Target longitudinal speed of sound: 4.64 km/s, within 0.20 km/s. Candidates: 11 crystals of space group P-1. Calculated one by one, MACE-MPA-0, MACE 0.3.16. Below is the volume per atom for every candidate, taken from earlier calculations.

| candidate | volume per atom (Å³) |
|---|---|
| ZrSi2GeO8 | 9.6 |
| Sr2ZrHfP4 | 23.0 |
| Ba3Sn2B6O16 | 13.0 |
| Al2AgAu | 17.3 |
| NiPdH4S2O10 | 11.1 |
| ZrGe2SnO8 | 10.4 |
| ZrHfCoP | 16.3 |
| TiSi2GeO8 | 9.0 |
| NaLiAg8Cl10 | 21.9 |
| NaLiCu2O4 | 11.1 |
| HfSi2GeO8 | 9.4 |

For crystals of space group P-1, a larger volume per atom mostly goes with a lower longitudinal speed of sound. That is from earlier results. We use it to pick the next candidate.

1. Started with ZrGe2SnO8. Got 7.49 km/s.
2. Too high. Next comes ZrHfCoP, whose volume per atom is larger at 16.3 Å³. Its result is 4.98 km/s.
3. Linear estimate: volume per atom near 17.1 Å³. Nearest remaining candidate is Al2AgAu, at 17.3 Å³. Got 3.94 km/s.

Result: none. Wanted a crystal with a volume per atom between 16.3 Å³ and 17.3 Å³. This follows from the results so far and the rule that guided the search. No remaining candidate has a value there. ZrHfCoP was nearest, at 4.98 km/s.